# Tuning the effective hole mass of WMoO6 (single layer) by strain along the line at right angles to a shortest lattice vector under uniaxial stress

We search for the strain along the line at right angles to a shortest lattice vector under uniaxial stress at which the effective hole mass of WMoO6 (single layer) reaches 1.267 mₑ within 0.004 mₑ, computing each run with PBEsol in GPAW. A relaxation with PBE precedes these calculations and fixes the structures. We restrict the calculations to the settings -2, -1, 0, +1 and +2 %, since the setup admits no others.

At 0 %, the first calculation yields 1.226 mₑ. This is too low, and one run does not show which way to go, so we make a second run at +2 %. It gives 1.265 mₑ. The result meets the target of 1.267 mₑ within the tolerance, so the search stops here.